The question addressed here is what share of In replaced by Ga gives ScInN2 (P3m1) a volume per atom of 12.719 Å³, to within 0.090 Å³. Each step is a calculation with PBEsol, carried out in VASP. The available settings are limited to 0, 33.3, 66.7 and 100 %.

The search begins at 66.7 %, which yields 13.440 Å³. This is too high, and a single run does not show which direction to take, so a second run is made at 33.3 %. It gives 14.042 Å³.

The last step went the wrong way, so the next run is at 100 %, on the other side. It gives 12.768 Å³. The value is accepted, being within the tolerance, and the search ends.